The aim is to find the biaxial strain in the (0001) plane at which Mg2ZnCd4S7 (R-3m) has a strain normal to the plane of -1.1 %, to within 0.2 %. Each run uses PET-OMAD-S in UPET. Results can be obtained at -2, -1, +1 and +2 %, but not at intermediate settings.

Starting at +1 %, the calculation returns -0.8 %. The current result is too high, and a crystal that is stretched in a plane usually gets thinner across it. This points to +2 % as the next setting. The run there gives -1.6 %. The results for +1 % and +2 %, two neighbouring settings, enclose the target of -1.1 %, yet neither is within the tolerance. No setting is found. The best available is +1 %, with -0.8 %. Linear interpolation between the two suggests about +1.4 %.